To find which of 13 crystals of space group I-4 has a refractive index of 2.102 within 0.020, we run r2SCAN+D3(BJ) calculations in the unnamed code, one candidate at a time. The band gap of every candidate is already known from earlier calculations. The table below collects these values.

```json
[
  {"candidate": "HfGe5N8", "band gap (eV)": 2.00},
  {"candidate": "BaCaW2S8", "band gap (eV)": 1.43},
  {"candidate": "MgZnCd2Te4", "band gap (eV)": 1.80},
  {"candidate": "Ba2SiGeN4", "band gap (eV)": 2.81},
  {"candidate": "YScV2O8", "band gap (eV)": 2.87},
  {"candidate": "ScAlCuAgS4", "band gap (eV)": 1.80},
  {"candidate": "Sr2SiGeN4", "band gap (eV)": 4.05},
  {"candidate": "CuAg2PS4", "band gap (eV)": 1.58},
  {"candidate": "Ca2SiGeN4", "band gap (eV)": 4.39},
  {"candidate": "MgZnCd2Se4", "band gap (eV)": 1.79},
  {"candidate": "CaMgAlAgS4", "band gap (eV)": 2.74},
  {"candidate": "LiGa2AgSe4", "band gap (eV)": 1.86},
  {"candidate": "Mg2SiGeN4", "band gap (eV)": 4.09}
]
```

Looking at earlier results for crystals of space group I-4, a larger band gap usually comes with a lower refractive index. The search makes use of this.

Starting with Ba2SiGeN4, the calculation gives 2.379.

Too high, so a larger band gap is called for. The next choice is Mg2SiGeN4, at 4.09 eV, and it yields 2.099.

That settles it: this is the crystal the search set out to find.